### Worked solution: matching the uniaxial stress of TaNb3N4 (P-6m2) by choice of strain along [0001] under uniaxial stress

Problem: at which strain along [0001] under uniaxial stress does the uniaxial stress of TaNb3N4 (P-6m2) reach -11.8 GPa, within 1.0 GPa? I answer this with PBEsol calculations in Quantum ESPRESSO. For the calculations, I am limited to -1.5, -0.75, +0.75 and +1.5 %.

A first run at +0.75 % yields 5.7 GPa. With the value too high, I use the fact that more stretching needs more tensile stress and pick -1.5 % next. This gives -12.0 GPa. With this I have met the target of -11.8 GPa after two runs. If I interpolate between the runs, the value -11.8 GPa falls at about -1.475 %.